We had 10 films that contain nitrogen and wanted one with an ionisation energy of 6.1 eV, give or take 0.1 eV. Each candidate took its own PBE0@PBE calculation in GPAW 26.7.0, one after the other. Before any of this, the crystal structures had been relaxed with PBEsol. From earlier calculations we already had the band gap of each candidate, listed below.

| candidate | crystal structure | film | band gap (eV) |
|---|---|---|---|
| Ga3AlN4(11-20) | P3m1 | 6.3 Å | 4.040 |
| CsCSN(100) | Pnma | 4.0 Å | 5.969 |
| Al2GaN3(110) | – | 9 Å, Ga at the surface | 2.195 |
| Si3N4(0001) | P6_3/m | 7.3 Å | 4.084 |
| Al2GaIn3N6(010) | Cm | 5.0 Å | 2.262 |
| GaAlN2(110) | P4/mmm | 18.6 Å | 2.705 |
| GaAl3N4(100) | Pmn2_1 | 7.8 Å | 4.463 |
| RbC2N3(100) | – | 9 Å, N at the surface | 6.399 |
| BaCSNCl(010) | P2_1/m | 9.2 Å | 5.951 |
| GaInN2(010) | Cm | 6.7 Å | 2.498 |

Earlier results for films that contain nitrogen showed that those with a larger band gap mostly had a higher ionisation energy. We used that to guide the choice.

We picked RbC2N3(100) to start with, and it came out at 7.4 eV. To bring the value down, the next pick had a smaller band gap. It was GaAlN2(110), whose band gap was 2.705 eV, and the result was 5.5 eV. Joining the last two results with a straight line, we put the target at a band gap of roughly 3.872 eV. We took Ga3AlN4(11-20), the closest one left at 4.040 eV, and got 7.1 eV. We stopped the search without a match. Going by the rule that guided it and what we had already computed, the band gap had to land between 2.705 eV and 4.040 eV to reach 6.1 eV. No candidate we hadn't tried yet sat in that window. Of everything we ran, GaAlN2(110) came closest, with 5.5 eV.